This section determines the strain along [100] under uniaxial stress at which MgSiO3 (Pnma) has a volume per atom of 8.74 Å³, to within 0.01 Å³, using rigid-ion Morse calculations in LAMMPS 22 Jul 2025. Only a fixed set of settings could be run, namely -0.75, 0, +0.75 and +1.5 %.

The first run, at 0 %, gave 8.69 Å³.
It is known that stretching a crystal usually gives it more volume. Because the current value was too low, this pointed to +1.5 % as the next setting, and the run there gave 8.74 Å³.
This is within the tolerance, so the search ended there after two runs.